This search covers 10 crystals of space group P2/m. It looks for a mean nearest-neighbour distance of 2.5634 Å, within 0.0200 Å. Each run is an LDA calculation in SIESTA 5.4.2 for a single candidate.

The candidates and their known mean atomic masses are as follows.

| candidate | mean atomic mass (u) |
|---|---|
| TaBiS4 | 86 |
| MnGaSe2Br | 73 |
| MnGaSe2Cl | 64 |
| ZrPdSe4 | 86 |
| MnGaSe2I | 82 |
| HfSn3O8 | 55 |
| PdPtTe2Se2 | 119 |
| ZrNbC | 65 |
| TaWSe4 | 113 |
| Co2CuAg3 | 84 |

Guide for the search: earlier results for crystals of space group P2/m. In these, the mean nearest-neighbour distance is mostly larger where the mean atomic mass is higher.

1. First, ZrNbC is tried. Its mean nearest-neighbour distance is 2.1831 Å.
2. Too low. The next pick is TaWSe4, whose mean atomic mass is higher, at 113 u. It gives 2.5590 Å.

This crystal is the one sought. The search ends after two runs.